Among 13 crystals that contain nitrogen, one with a band gap of 0.82 eV within 0.10 eV is the goal. We compute the band gap candidate by candidate with r2SCAN in the unnamed code.

Each candidate's mean atomic mass is known in advance, as the following table shows.

| candidate | structure | mean atomic mass (u) |
|---|---|---|
| GaIn2B5N8 | Pm | 29.1 |
| Mg2SiSnN4 | Pc | 31.4 |
| Sr6CSN2 | P4/mmm | 59.8 |
| HfNbN2 | P6_3/mmc | 74.9 |
| ZrHf3Nb4N8 | P-6m2 | 69.4 |
| HfTi2TaN4 | I-4m2 | 63.9 |
| ZnSiN2 | R3m | 30.4 |
| NbN | zinc blende | 53.5 |
| Ga6PN5 | Cm | 43.3 |
| Hf3Ge3N8 | Cc | 61.8 |
| La3Ge2N3O4 | I-4m2 | 55.7 |
| Al2Ga3InN6 | P31m | 38.5 |
| WMoN | R3m | 97.9 |

Among crystals that contain nitrogen, a higher mean atomic mass mostly goes with a smaller band gap, as earlier results show. The search uses this to pick candidates.

The search starts with GaIn2B5N8, whose band gap comes out at 1.23 eV.

That is too high, so the next candidate has a higher mean atomic mass: Al2Ga3InN6, at 38.5 u. It gives 2.56 eV.

Against expectation, Al2Ga3InN6 lands further from the target. The mean atomic mass alone does not govern the result, so we keep searching. Since the value is too high, the search moves to ZrHf3Nb4N8, whose mean atomic mass is higher at 69.4 u. Its result is 0.00 eV.

The last two results, joined by a straight line, reach the target at a mean atomic mass of about 59.5 u. Next comes Sr6CSN2, the closest left at 59.8 u, which gives 0.34 eV.

The linear estimate from the two latest results points to a mean atomic mass near 46.2 u. The closest remaining candidate is Ga6PN5, at 43.3 u, which yields 0.80 eV.

This crystal is the one the search looks for, so the search ends.